The question is at which biaxial strain in the (100) plane the volume per atom of TiSi2GeO8 (Immm) reaches 8.60 Å³, within 0.02 Å³. We answer it with r2SCAN calculations in VASP 6.6.1. Only -2, -1, 0, +1 and +2 % are possible settings for a run here.

The first run, at 0 %, gives 8.84 Å³.

We are too high at the moment. We know that stretching a crystal usually gives it more volume. That points to -2 %, which gives 8.61 Å³.

The result matches 8.60 Å³ within the tolerance, which ends the search after two runs.